### Band gap screening across films with (010) faces

Calculations with r2SCAN in VASP 6.6.1, done one candidate at a time, were used to find which of 13 films with (010) faces has a band gap of 1.18 eV, within 0.09 eV. Each candidate already has a calculated mean nearest-neighbour distance from earlier work. These are the values:

```json
[
  {"candidate": "Al4GaAsP4(010)", "crystal structure": "Cm", "film": "7.8 Å", "mean nearest-neighbour distance (Å)": 2.338},
  {"candidate": "Al3InN4(010)", "crystal structure": "Cm", "film": "6.4 Å", "mean nearest-neighbour distance (Å)": 1.856},
  {"candidate": "Ga2InAs3(010)", "crystal structure": "Cmc2_1", "film": "10.6 Å", "mean nearest-neighbour distance (Å)": 2.455},
  {"candidate": "AlIn2AsP2(010)", "crystal structure": "Cm", "film": "10.3 Å", "mean nearest-neighbour distance (Å)": 2.431},
  {"candidate": "Mg3ZnCd2Te6(010)", "crystal structure": "Cm", "film": "20.4 Å", "mean nearest-neighbour distance (Å)": 2.729},
  {"candidate": "ScInN2(010)", "crystal structure": "Pmmn", "film": "4.6 Å", "mean nearest-neighbour distance (Å)": 2.217},
  {"candidate": "Si2GeN4(010)", "crystal structure": "P2_1/m", "film": "7.4 Å", "mean nearest-neighbour distance (Å)": 1.701},
  {"candidate": "Na2CuF4(010)", "crystal structure": "P2_1/c", "film": "13.8 Å", "mean nearest-neighbour distance (Å)": 2.004},
  {"candidate": "MgSiN2(010)", "crystal structure": "Pna2_1", "film": "9.7 Å", "mean nearest-neighbour distance (Å)": 1.786},
  {"candidate": "Ga3InAs2P2(010)", "crystal structure": "Cm", "film": "10.0 Å", "mean nearest-neighbour distance (Å)": 2.389},
  {"candidate": "TiAl2(010)", "crystal structure": "Pmmn", "film": "5.6 Å", "mean nearest-neighbour distance (Å)": 2.746},
  {"candidate": "OsP2(010)", "crystal structure": "Pnnm", "film": "17.7 Å", "mean nearest-neighbour distance (Å)": 2.259},
  {"candidate": "PtRu5(010)", "crystal structure": "Pmmn", "film": "6.4 Å", "mean nearest-neighbour distance (Å)": 2.597}
]
```

The choice is guided by earlier results for films with (010) faces, where a larger mean nearest-neighbour distance mostly came with a smaller band gap. Na2CuF4(010) first: 1.65 eV. That is above target. Next is ScInN2(010), with a larger mean nearest-neighbour distance of 2.217 Å. Result: 1.59 eV. Above target, so the next candidate has a larger mean nearest-neighbour distance: Ga3InAs2P2(010) at 2.389 Å. It gives 1.20 eV. This crystal meets the target within the tolerance. Total: three runs.